**Pressure and the mean nearest-neighbour distance of Si3Ge4Pb2C (R3m)**

At which pressure does the mean nearest-neighbour distance of Si3Ge4Pb2C (R3m) reach 2.312 Å, within 0.002 Å? Calculations with PBEsol in VASP answer this. The calculations can be done at 0, 1.5, 3 and 4.5 GPa only.

We start at 0 GPa. The result is 2.327 Å.

A value that is too high calls for a change of setting. Since pressure usually brings the atoms closer together, the change went toward 3 GPa. This gave 2.300 Å.

The last two runs suggest, on a straight line, about 1.7 GPa. So the next run is at 1.5 GPa, the nearest setting. It gives 2.313 Å.

This is close enough to the target of 2.312 Å. The search stops here.